# The strain along [001] under uniaxial stress at which NiCu2PbS4 (I-4) attains a prescribed transverse strain

This search seeks the strain along [001] under uniaxial stress for which the transverse strain of NiCu2PbS4 (I-4) equals 0.51 % within 0.07 %. All runs are SevenNet-0 calculations in SevenNet. Only the settings -1.6, -0.8, +0.8 and +1.6 % are available for calculation.

Run 1 is at +1.6 % and gives -0.66 %. The search has so far given a value that is too low. We used the fact that a crystal that is stretched in one direction usually shrinks across it to choose the next setting. That setting is +0.8 %. The result is -0.33 %. Drawing a straight line through the last two runs gives about -1.24 %. At -1.6 %, the nearest available setting, the result is 0.66 %. The results at -1.6 % and +0.8 % bracket the target. A run at -0.8 %, between them, gives 0.33 %. No available setting meets the target of 0.51 % within the tolerance. The target falls between the results for -1.6 % and -0.8 %, which are adjacent settings. Of these two, -1.6 % comes closest, with 0.66 %. Linear interpolation places the target at about -1.24 %.